# Finding the strain along [100] under uniaxial stress at which Li2PdP2O7 (Imma) reaches a target band gap

Calculations with PBE in VASP are used to determine the strain along [100] under uniaxial stress at which the band gap of Li2PdP2O7 (Imma) equals 0.91 eV, within a tolerance of 0.01 eV. Only the settings 0, +0.75, +1.5 and +2.25 % can be used in the calculations.

We begin at +1.5 % and obtain 0.97 eV. The result exceeds the target. With only one run, the direction is not yet known, so +2.25 % is tried next, giving 1.01 eV. This is further from the target than before. A run on the opposite side, at 0 %, yields 0.91 eV. This result lies within the tolerance of the target, and the search ends here.

The runs described in this section are listed below in chronological order.

| strain (%) | band gap (eV) |
|---|---|
| 1.5 | 0.97 |
| 2.25 | 1.01 |
| 0 | 0.91 |